# Finding the biaxial strain in the (111) plane that gives Nb3Sn (Cu3Au type) a chosen volume per atom

The goal here is to find the biaxial strain in the (111) plane at which Nb3Sn (Cu3Au type) has a volume per atom of 18.36 Å³, within 0.02 Å³. We answer this with r2SCAN, using GPAW. The runs can only be made at the following settings: -1.5, -1, -0.5 and 0 %.

The first run, at 0 %, gives 18.69 Å³. We know that stretching a crystal usually gives it more volume. With the current value too high, this points to -1 % as the next setting, which gives 18.47 Å³. The last two runs define a straight line, which crosses the target at about -1.50 %. At -1.5 %, the nearest available setting, the result is 18.36 Å³. This meets the tolerance, and the search finishes.